Goal: find which of 9 crystals of space group P4/mmm that contain iodine has a Debye temperature of 84 K, within 4 K. We calculate the Debye temperature one candidate at a time with PBE in VASP.

We already have the mean atomic mass for all candidates, listed here:

```json
[
  {"candidate": "CsCaIBr2", "mean atomic mass (u)": 91.94},
  {"candidate": "NaLaBiI", "mean atomic mass (u)": 124.44},
  {"candidate": "NaLaPI", "mean atomic mass (u)": 79.94},
  {"candidate": "NaLaSbI", "mean atomic mass (u)": 102.64},
  {"candidate": "Li4PbSe2I2", "mean atomic mass (u)": 71.86},
  {"candidate": "CsHgIBr2", "mean atomic mass (u)": 124.04},
  {"candidate": "KTlI2", "mean atomic mass (u)": 124.32},
  {"candidate": "CsCdIBr2", "mean atomic mass (u)": 106.41},
  {"candidate": "CsTlI2", "mean atomic mass (u)": 147.77}
]
```

The choice is guided by earlier results for crystals of space group P4/mmm that contain iodine, where a higher mean atomic mass mostly came with a lower Debye temperature.

First candidate: NaLaPI, with a Debye temperature of 246 K. Since the value exceeds the target, the next candidate is NaLaBiI, whose mean atomic mass is higher at 124.44 u. Its result is 174 K. The last result is above the target, so the search moves to a higher mean atomic mass. CsTlI2, with 147.77 u, gives 86 K. That settles it: this is the crystal we were looking for.